Finding a target density among crystals that contain magnesium

The goal is a density of 5.47 g/cm³, with a tolerance of 0.10 g/cm³. We go through 15 crystals that contain magnesium one at a time and calculate the density with PET-MAD-S 1.6 in UPET 0.3.1.

Below, each candidate appears with its known mean atomic mass.

```
candidate       structure  mean atomic mass (u)
MgPb2TeSe2         I4/mmm                 120.7
SrMg2Sb2            P-3m1                  76.0
Mg2Sn               P-62m                  55.8
Mg3Sn            P6_3/mmc                  47.9
MgCd2S3            Pmn2_1                  57.6
Mg3CdO4             Pm-3m                  31.2
MgAgSb       half-Heusler                  84.6
MgCd3O4                Cm                  53.2
MgSnO3                R-3                  38.2
Mg3Ag            P6_3/mmc                  45.2
MgSnTeSe           P4/mmm                  87.4
K2Mg3Ga3              R3m                  45.0
MgPbSe2              P3m1                  97.4
Mg3AlBS6           Pmn2_1                  27.6
Mg5Cd3Se3S5            Cm                  53.5
```

The search draws on earlier results for crystals that contain magnesium, which show that a higher mean atomic mass mostly comes with a higher density.

A calculation on MgCd2S3 opens the search and returns 3.91 g/cm³. Since the value is too low, the next choice is MgSnTeSe, with a higher mean atomic mass of 87.4 u. The calculation returns 5.40 g/cm³. With this result, the crystal matches the target, and the search finishes.